The aim was a mean nearest-neighbour distance of 2.6738 Å for GaSb (zinc blende), within 0.0009 Å, by varying the shear strain between [001] and [110]. Calculations used rev-vdW-DF2 in VASP. Only 0, +1.2, +2.4 and +3.6 % are available as settings for the runs.

A first calculation at +3.6 % yields 2.6562 Å. The result of the first run was too low. That run used a setting at the end of the range, so only one side was left to search. With +1.2 %, the value was 2.6688 Å.

A straight line through the last two runs reaches the target at about +0.2 %. The nearest available setting is 0 %, which gives 2.6740 Å. The target was 2.6738 Å, and this result is within the tolerance. The search ended after three runs.